The search is for a crystal among 8 crystals of space group Cmc2_1 whose estimated Vickers hardness is 8.27 GPa, within 0.20 GPa. Candidates are calculated one at a time with PET-MAD-S 1.6 in UPET 0.3.1. From earlier calculations, the mean nearest-neighbour distances of the candidates are as follows.

```
candidate	mean nearest-neighbour distance (Å)
Si2Ge3Sn	2.4403
Si3Ge2C	2.0701
Ga3As2N	2.1337
In3As2P	2.5870
SiGe3Sn2	2.4866
Si3GeC2	1.9763
GeSn3C2	2.2707
Ga2BP3	2.1067
```

The choice of candidates rests on earlier results for crystals of space group Cmc2_1: in these, a larger mean nearest-neighbour distance usually comes with a lower estimated Vickers hardness. For In3As2P, the first candidate, the calculated estimated Vickers hardness is 4.18 GPa. The result is too low. The next candidate therefore has a smaller mean nearest-neighbour distance: Si2Ge3Sn, at 2.4403 Å, which gives 6.58 GPa. The last two results, joined by a straight line, point to a mean nearest-neighbour distance of about 2.3370 Å. The next candidate is GeSn3C2, whose mean nearest-neighbour distance of 2.2707 Å comes closest, and it gives 7.91 GPa. The value falls short of the target, so the search moves to a smaller mean nearest-neighbour distance, taking Ga3As2N (2.1337 Å). Its result is 8.38 GPa. The value matches 8.27 GPa within the tolerance, so this is the crystal sought.